Which of these 10 crystals of four elements reaches a band gap of 1.320 eV (within 0.200 eV)? We check one candidate after another with HSEsol calculations in VASP 6.6.1. The crystal structures had been relaxed with PBE before these calculations.

The table below gives the mean atomic mass of each candidate, which is known beforehand.

\begin{tabular}{lrr}
\hline
candidate & structure & mean atomic mass (u) \\
\hline
Rb2LiFeF6 & P-3m1 & 35 \\
Ba2ZrSnO6 & Fm-3m & 58 \\
Sc2AlInN4 & P3m1 & 36 \\
ZnPbSeS & Pmm2 & 96 \\
BaCo2Bi2O & P4/mmm & 115 \\
Na2HfWO6 & R-3 & 50 \\
AlInAg2O4 & C2/m & 53 \\
Hf2GeSnO8 & Cmm2 & 56 \\
SrHfAl2O6 & Imm2 & 42 \\
Na6CuAuO4 & Cmmm & 39 \\
\hline
\end{tabular}

In earlier results for crystals of four elements, the crystals with a smaller band gap were mostly the ones with a higher mean atomic mass, so we use the mean atomic mass to guide the search.

The first candidate, Ba2ZrSnO6, gives 5.286 eV. Too high, so the next candidate should have a higher mean atomic mass. We take BaCo2Bi2O (115 u) and get 0.000 eV. A linear estimate from the last two results points to a mean atomic mass of roughly 101 u. The closest remaining candidate is ZnPbSeS, at 96 u, which gives 0.611 eV. After three runs, the search ends without a hit. The results and the search rule point to a mean atomic mass between 58 u and 96 u for the crystal we are after, and no candidate left on the list sits there. Closest result: ZnPbSeS, with 0.611 eV.